### A target formation energy among crystals of space group P2

We seek, among 14 crystals of space group P2, a crystal whose formation energy equals 0.14 eV/atom to within 0.03 eV/atom. Each candidate is computed in turn with PET-OMAD-S in UPET 0.3.1.

Previously calculated values of the mean nearest-neighbour distance for all candidates are collected in the table that follows.

\begin{tabular}{lr}
\hline
candidate & mean nearest-neighbour distance (Å) \\
\hline
Mg5ZnSeS5 & 2.4112 \\
Ta3Mo3C4N2 & 2.1905 \\
ZrTiTaSi6 & 2.5695 \\
Ti3WSi5Ge3 & 2.5452 \\
Zr3WSi5Ge3 & 2.6400 \\
AgAu2PdSn16 & 2.8201 \\
WMoSi4 & 2.5543 \\
CuAu3Sn2Sb2 & 2.7261 \\
Ca2Ag3AuSi2S8 & 2.3041 \\
ZnHg5SeS5 & 2.4610 \\
Ge5Sn3Sb4 & 2.8577 \\
Zn2Cd2TeSe2S & 2.4678 \\
TiNbMoSi6 & 2.5291 \\
Al2Ga2AsPN2 & 2.0794 \\
\hline
\end{tabular}

For crystals of space group P2, earlier results show that a larger mean nearest-neighbour distance mostly goes with a higher formation energy. This trend guides the choice of the next candidate.

First in line is CuAu3Sn2Sb2, with a formation energy of -0.10 eV/atom. Next is Ge5Sn3Sb4, whose mean nearest-neighbour distance of 2.8577 Å is larger. Its result is 0.13 eV/atom. This identifies the crystal sought, which concludes the search.